The question here is what pressure brings the width of the top valence band of MgO (rock salt) to 1.80 eV, within 0.02 eV. Runs with PBE in the unnamed code are used to find it. The settings covered by the runs are -2, -1, 0, 0.9, 2.1, 4.5, 9, 15, 22.5 and 30 GPa. No other settings can be checked with this data.

Starting at 0 GPa, the calculation gives 1.71 eV. That is too low, but one result alone does not tell which way to move. So the next run is at 2.1 GPa, which gives 1.74 eV.

From a straight line through the last two points, the target lies at about 6.30 GPa. The run at 4.5 GPa, which is closest to that, gives 1.76 eV. The last two runs define a straight line that meets the target at about 9.30 GPa. The nearest setting available is 9 GPa, where the calculation gives 1.81 eV. This meets the target of 1.80 eV within the tolerance. The search took four runs in total.